We seek the share of Mg replaced by Zn at which the effective electron mass of Mg2GeO4 (spinel) reaches 0.305 mₑ within 0.004 mₑ, using calculations with vdW-DF-C09 in SIESTA. Calculations are available only at 0, 25, 50, 75 and 100 %.

Starting at 50 %, the result is 0.260 mₑ. This is too low, and one run does not show which way to go, so a second run is made at 0 %. It gives 0.304 mₑ. This is within tolerance of the target, and the search ends.